We searched for the biaxial strain in the (010) plane that brought the density of LaCuTeS (P2_1/c) to 6.689 g/cm³, within 0.010 g/cm³, using PBEsol calculations in VASP 6.6.1. Only the settings -1.5, -0.75, 0, +0.75 and +1.5 % were accessible to the calculations.

The first run, at -1.5 %, gave 6.783 g/cm³. The result was too high, and it is known that stretching a crystal usually lowers its density. The search therefore moved to -0.75 %, which gave 6.716 g/cm³. Since the last step had not gone far enough, the next run was at 0 %. The result was 6.651 g/cm³. We found no available setting that gave 6.689 g/cm³ within the tolerance. The target fell between the results of the adjacent settings -0.75 % and 0 %, with -0.75 % the closer at 6.716 g/cm³. A linear estimate put the crossing near -0.44 %.